### Finding a crystal with a chosen electron affinity among films that contain zinc

We search 8 films that contain zinc for an electron affinity of 3.59 eV, within 0.02 eV. Each candidate needs its own calculation. These use PBE in CP2K 2026.2. Before these calculations, all structures were relaxed with PBEsol.

For each candidate, the band gap is already known from previous calculations. The table collects them.

\begin{tabular}{lrrr}
\hline
candidate & crystal structure & film & band gap (eV) \\
\hline
ZnCd2Te2S(11-20) & P3m1 & 4.3 Å & 2.306 \\
Zn5Te3Se2(11-20) & R3m & 8.4 Å & 1.791 \\
SrZnCdAs2(11-20) & P3m1 & 6.5 Å & 0.424 \\
Zn5Se2S3(11-20) & R3m & 7.7 Å & 2.463 \\
Zn3SeS2(11-20) & P3m1 & 5.8 Å & 2.260 \\
Mg4ZnO5(110) & I4/m & 18.9 Å & 2.485 \\
MgZnSe2(11-20) & – & 10 Å, Se at the surface & 2.323 \\
ZnGeAs2(11-20) & R3m & 4.0 Å & 1.041 \\
\hline
\end{tabular}

For films that contain zinc, earlier results link two properties. A larger band gap mostly comes with a smaller electron affinity. We pick candidates with this in mind.

1. The first candidate is Zn5Se2S3(11-20). Its electron affinity comes out as 3.36 eV.
2. The result is below the target. The next candidate should have a smaller band gap. We take Zn3SeS2(11-20), whose band gap is 2.260 eV. It gives 3.59 eV.

This is the crystal we were looking for. The search stops here.